Searching among crystals of space group R-3 that contain oxygen for a target minimum direct gap

The aim is to find which of 10 crystals of space group R-3 that contain oxygen has a minimum direct gap of 2.7 eV, within 0.1 eV. The minimum direct gap is calculated for one candidate at a time with r2SCAN in GPAW. The following table gives the known mean atomic mass of each candidate.

| candidate | mean atomic mass (u) |
|---|---|
| LuInO3 | 67.6 |
| Mg3WO6 | 35.3 |
| RbSn2Sb3O12 | 48.9 |
| Ba3WO6 | 69.2 |
| InTlB2O6 | 43.7 |
| HfTeH2O6 | 40.4 |
| SrSnB2O6 | 32.4 |
| Mg6WTeO12 | 32.5 |
| Sr3WO6 | 54.3 |
| Ca3WO6 | 40.0 |

Among crystals of space group R-3 that contain oxygen, a higher mean atomic mass has mostly come with a smaller minimum direct gap in earlier results. The search used this to decide which candidate to try.

The first candidate is RbSn2Sb3O12, and its minimum direct gap comes out as 2.5 eV. This is too low, so a crystal with a lower mean atomic mass is next: InTlB2O6, whose mean atomic mass is 43.7 u. It gives 2.8 eV. This crystal meets the target within the tolerance, which ended the search after two runs.